For V2O5 (Pmmn), we look for the biaxial strain in the (001) plane at which the volume per atom comes to 12.657 Å³, allowing a deviation of 0.006 Å³. Each run uses PBEsol in VASP. Calculations are available only at the following settings: -3.6, -2.4, -1.2 and 0 %.

The first run, at 0 %, gives 12.495 Å³.

Since the opening run sat at an end of the available settings and fell short of the target, the search can move in one direction only. The next candidate is -2.4 %, which yields 12.660 Å³.

Here the result meets the target within the tolerance, and the search is complete after two runs.

Between the runs, an interpolation puts exactly 12.657 Å³ at roughly -2.36 %.